The aim was to find the biaxial strain in the (0001) plane at which the in-plane stress of Si5PbN8 (R-3m) reached -9.1 GPa within 0.8 GPa. This was determined from SevenNet-l3i5 calculations in SevenNet 0.13.0. The grid of settings comprised -1.5, -0.75, +0.75 and +1.5 % only.

At +1.5 %, the initial calculation yielded 7.8 GPa. The result was too high. It is known that more stretching needs more tensile stress. The search therefore moved to -0.75 %, and this run gave -4.4 GPa. A linear estimate from the last two runs placed the target near -1.62 %, so the next run was made at -1.5 %, the closest available setting. It gave -9.1 GPa. This was within the tolerance, and the search ended.